Progress on finding the biaxial strain in the (001) plane that gives NiAg4PdSn2 (Pm) the wanted density

We have been determining, by calculation with PBEsol in SIESTA, which biaxial strain in the (001) plane gives NiAg4PdSn2 (Pm) a density of 10.448 g/cm³ to within 0.020 g/cm³. Our runs are restricted to -2, -1, 0, +1 and +2 %, which means any answer must come from among these points.

The first run, at 0 %, gave 10.313 g/cm³. The value obtained so far was too low, and since stretching a crystal usually lowers its density, the search moved to -2 %, which gave 10.443 g/cm³. That is close enough to the target of 10.448 g/cm³, and no further runs were needed.